TiSi2C3 (I-4m2): adjusting the biaxial strain in the (001) plane to reach a set in-plane stress

Problem: at which biaxial strain in the (001) plane does the in-plane stress of TiSi2C3 (I-4m2) reach 3.0 GPa, within 0.7 GPa? We answer this with LDA calculations in GPAW 26.7.0. Calculations are available only at the following settings: -2, -1, +1 and +2 %.

We begin at +2 % and obtain 6.5 GPa. The value so far is too high. Because more stretching needs more tensile stress, the next setting should lie on the side this indicates, so we try -1 %. It gives -3.6 GPa. From a linear estimate based on the last two results, the target lies near +1.0 %. At +1 %, the closest setting, the result is 3.4 GPa. Since this result is within the tolerance of the target, no further run is needed.

Below, the runs just described are set out in the order they were performed.

| strain (%) | in-plane stress (GPa) |
|---|---|
| 2 | 6.5 |
| -1 | -3.6 |
| 1 | 3.4 |